The aim is a mean nearest-neighbour distance of 2.116 Å for SrTiO3 (cubic perovskite), within 0.001 Å. The pressure required is searched for with CHGNet 0.3.0 in the chgnet package. Calculations are available for 0, 1.5, 3 and 4.5 GPa only.

A first run at 3 GPa gives 2.122 Å. It is known that pressure usually brings the atoms closer together. As the current value is too high, 4.5 GPa is run next and gives 2.116 Å. The target of 2.116 Å is met within the tolerance, and the search is stopped.